**The mean nearest-neighbour distance of Si3Ge (C2) as a function of the biaxial strain in the (001) plane**

The question is at which biaxial strain in the (001) plane the mean nearest-neighbour distance of Si3Ge (C2) reaches 2.317 Å, to within 0.002 Å. Calculations with LAMMPS at the Tersoff level are used to answer it. Calculations are, however, available only at -4.5, -3, -1.5 and 0 %, so the answer must be drawn from these settings alone.

The first run, at −3 %, gives 2.326 Å.

−4.5 % is the setting taken next. The reasoning is straightforward: the value is at present too high, and stretching a crystal usually moves its atoms apart. At −4.5 % the calculation gives 2.316 Å.

This falls within the tolerance, and the search concludes after two runs.

Interpolation indicates that exactly 2.317 Å lies at about −4.35 %.